Target: a lattice parameter a of 4.3148 Å for TiC (rock salt), within 0.0030 Å. Setting: pressure. Method: PET-OMat-S in UPET. Runs can be done only at 0, 4, 8 and 12 GPa, and at no other settings.

First up is 0 GPa, giving 4.3374 Å.

8 GPa comes next, because the value is too high and pressure usually shortens the lattice parameters. This run gives 4.2936 Å.

A linear estimate from the last two runs points to about 4.1 GPa. The closest setting we can use is 4 GPa, and it gives 4.3145 Å.

This result is within tolerance, and the search is done.